### The volume per atom of TaWMoN3 (R3) as a function of biaxial strain in the (0001) plane

The study seeks the biaxial strain in the (0001) plane at which TaWMoN3 (R3) has a volume per atom of 10.442 Å³, within 0.030 Å³. We run PBEsol in VASP 6.6.1 to find it. Runs are available at 0, +1.5, +3 and +4.5 % and at no other setting.

The first run, at 0 %, gives 10.223 Å³. With the value too low, the study turns to the side that the physics favours, because stretching a crystal usually gives it more volume. It runs +3 % and obtains 10.658 Å³. The linear estimate from the last two runs points to about +1.5 %, so we run at +1.5 %, the closest available setting. It yields 10.438 Å³. The value is close enough to the target, so the search concludes after three runs.